At which pressure does the lattice parameter a of CsSnI2Cl (P4/mmm) come to 6.0233 Å, within 0.0200 Å? We determine this with PBE in CP2K 2026.2. Only the settings 0, 1, 2 and 4 GPa are open to calculation.

The search begins at 1 GPa, where the result is 6.2677 Å. The current result is too high. It is known that pressure usually shortens the lattice parameters. The search accordingly steps to 2 GPa, where the value becomes 6.1764 Å. A straight line through the last two runs reaches the target at about 3.7 GPa. The nearest available setting is 4 GPa, and it gives 6.0345 Å. With this value inside the tolerance, no further run is needed.

The following table gathers all runs from this section in the order of their execution.

| pressure (GPa) | a (Å) |
|---|---|
| 1 | 6.2677 |
| 2 | 6.1764 |
| 4 | 6.0345 |